A search of crystals with the wurtzite structure for a chosen c-axis thermal expansion coefficient at 300 K

Which of 10 crystals with the wurtzite structure comes to a c-axis thermal expansion coefficient at 300 K of 10.2 ×10⁻⁶/K, give or take 0.3 ×10⁻⁶/K? To find out, PBEsol calculations in Quantum ESPRESSO are run for one candidate at a time. Earlier calculations have already provided the Debye temperature of every candidate, summarised in the table that follows.

```
candidate  elastic Debye temperature (K)
InN                               373.38
InP                               291.96
SnC                               477.33
InAs                              234.40
BAs                               682.07
AlP                               526.45
CuBr                              180.30
AlSb                              279.39
InSb                              191.03
CuI                               186.83
```

Within crystals with the wurtzite structure, previous results suggest that a higher Debye temperature usually comes with a smaller c-axis thermal expansion coefficient at 300 K, so the Debye temperature serves as a guide.

Starting with AlP, the calculation gives 2.4 ×10⁻⁶/K.

That is too low, so a crystal with a lower Debye temperature is chosen next: CuBr, whose Debye temperature is 180.30 K. It gives 10.4 ×10⁻⁶/K.

This result lies within the tolerance, and the crystal is the one sought.